**Search for the pressure that sets the mean nearest-neighbour distance of KNaFeF4 (I4mm)**

This section searches for the pressure that gives KNaFeF4 (I4mm) a mean nearest-neighbour distance of 2.0558 Å, with a tolerance of 0.0050 Å. All runs use PET-OMat-S, as implemented in UPET. Calculations are available only at 0, 3, 6, 9 and 12 GPa.

A first calculation at 0 GPa gives 2.1573 Å. It is known that pressure usually brings the atoms closer together. With the value so far too high, the search moves to 3 GPa, which yields 2.1237 Å. A linear estimate from the last two runs places the target near 9.1 GPa. The closest setting that can be run is 9 GPa, and it gives 2.0712 Å. A straight line through the last two runs reaches the target at about 10.8 GPa. The nearest available setting is 12 GPa, which gives 2.0446 Å. The results for 9 GPa and 12 GPa, two neighbouring settings, lie on either side of 2.0558 Å and both miss the tolerance. The best available setting is 12 GPa, giving 2.0446 Å. By linear interpolation, the target corresponds to approximately 10.7 GPa.